Determination of the biaxial strain in the (0001) plane at which Al2SeS (P-6m2) attains a specified mean nearest-neighbour distance

At which biaxial strain in the (0001) plane does the mean nearest-neighbour distance of Al2SeS (P-6m2) come to 2.3671 Å, to within 0.0010 Å? This is answered here by PBE+D3(BJ) calculations using VASP. Calculations are available only at the settings -2.25, -1.5, -0.75 and 0 %.

The initial run is carried out at 0 % and gives 2.3817 Å.

A value that is too high has been obtained up to this point. Given that stretching a crystal usually moves its atoms apart, the next run is made at -0.75 %. The result is 2.3743 Å.

A linear estimate from the last two results places the target near -1.48 %. The closest setting available is -1.5 %, which yields 2.3669 Å.

The result agrees with the target, 2.3671 Å, to within the tolerance. The search is therefore stopped.